### Identifying one of the crystals of two elements with a specified band gap

Of 12 crystals of two elements, the one whose band gap equals 3.5 eV to within 0.1 eV is to be identified. Calculations are done singly, with HSE06+D3(BJ) using VASP 6.6.1. All calculations start from geometries relaxed with r2SCAN+D3(BJ).

The mean atomic mass is already known for every candidate and is listed below.

| candidate | mean atomic mass (u) |
|---|---|
| SiTe2 (CdI2 type) | 94.43 |
| WSe2 (R3m) | 113.93 |
| AsS (C2/c) | 53.49 |
| RuO4 (C2/c) | 33.01 |
| InSe (P-6m2) | 96.90 |
| TaS2 (P6_3/mmc) | 81.69 |
| HfS2 (P6_3/mmc) | 80.87 |
| AsS (zinc blende) | 53.49 |
| PtO2 (CdI2 type) | 75.69 |
| GeS2 (Ibam) | 45.58 |
| HfS2 (R-3m) | 80.87 |
| MgTe (R-3m) | 75.95 |

The choice is guided by a trend seen in earlier results for crystals of two elements: where the mean atomic mass is higher, the band gap is mostly smaller.

The first calculation, for SiTe2, yielded 0.0 eV. As the value is too low, the search moved to a lower mean atomic mass, choosing GeS2 (45.58 u). The calculation gave 3.1 eV. A linear estimate from the last two results placed the target at a mean atomic mass of about 39.28 u. The nearest candidate left was RuO4 (33.01 u), which gave 3.5 eV. This identifies the crystal in question, and no further candidates were examined.